### Selecting from crystals with the Heusler structure by transverse speed of sound

Among 9 crystals with the Heusler structure, we look for one with a transverse speed of sound of 3.12 km/s within 0.05 km/s. PET-OMAD-S calculations in UPET 0.3.1 handle one candidate after the other. Earlier calculations supply these values of the volume per atom for the candidates:

```
candidate,volume per atom (Å³)
HfAlAu2,17.46
LiIn2Ir,16.74
LiAl2Pd,13.82
ScGaPd2,15.57
ScInPd2,17.03
LiAlAu2,14.94
ScAlPd2,15.66
ScInNi2,14.78
AlGaRu2,13.24
```

Among crystals with the Heusler structure, a larger volume per atom mostly goes with a lower transverse speed of sound, according to earlier results. The search uses this to pick candidates.

The search begins with ScInPd2, which gives 2.04 km/s. Since the value is too low, we move to a smaller volume per atom and calculate ScInNi2 (14.78 Å³), which yields 2.55 km/s. Too low, so we choose AlGaRu2, whose volume per atom is smaller at 13.24 Å³. Its result is 3.15 km/s. The result falls within the tolerance of the target, so this crystal is the one sought, found after three runs.